## A target maximum atomic spin moment among crystals of three elements

Using PBE+U in VASP 6.6.1, I calculate the maximum atomic spin moment of one candidate at a time until one of 9 crystals of three elements reaches 1.7 μB, within 0.2 μB. Earlier calculations give the volume per atom of each candidate, listed in the table below.

```
candidate           volume per atom (Å³)
Rb2Co6O7 (Pnnm)                    13.88
Cr6WO12 (R-3)                      14.81
NiSn2F6 (Cmce)                     15.52
Mn5CuO8 (I-4m2)                    11.45
CrIr2O6 (P4_2/mnm)                 10.79
Eu3Rh3Sb4 (I-43d)                  25.10
Gd4InCo (F-43m)                    26.80
Gd2HfO5 (Cmcm)                     16.32
Li2NiF4 (Imma)                     10.50
```

Within crystals of three elements, the earlier data show that a larger volume per atom usually means a larger maximum atomic spin moment. This guides which crystal I look at next.

First I calculate Gd2HfO5, which gives 6.8 μB. To bring the value down, I go to a crystal with a smaller volume per atom: Li2NiF4 (10.50 Å³). It gives 1.8 μB. This crystal meets the requirement, so no further candidates need to be checked.